### Screening crystals of space group R-3m that contain oxygen for a chosen minimum direct gap

Among 12 crystals of space group R-3m that contain oxygen, one with a minimum direct gap of 2.30 eV, within 0.10 eV, is sought. Candidates are calculated one at a time with r2SCAN in VASP 6.6.1. These calculations use structures previously relaxed with PBE. The table lists the known mean atomic mass of every candidate.

```
candidate  mean atomic mass (u)
Mg2Zn3O5                  32.47
Sr2SeO                    67.55
Ba3Nb2O8                  55.83
TiSiO4                    23.32
Al2Tl2SO3                 67.85
Zr3Hf2O10                 52.71
KBiO2                     70.02
HfTiO4                    48.39
LiBiO2                    61.98
BaSr2P2O8                 38.65
Li7AuO4                   25.80
Ca2TeO                    55.94
```

In earlier results for crystals of space group R-3m that contain oxygen, mean atomic mass and minimum direct gap mostly move in opposite directions, a higher mean atomic mass coming with lower values of minimum direct gap. The next candidate is chosen accordingly. First comes Zr3Hf2O10, which gives 4.16 eV. The value is too high, so KBiO2 is tried next for its higher mean atomic mass of 70.02 u. It gives 2.04 eV. A linear estimate from the last two results points to a mean atomic mass of about 67.90 u. The nearest remaining candidate is Al2Tl2SO3, at 67.85 u, which gives 2.24 eV. The search therefore ends here with the crystal sought.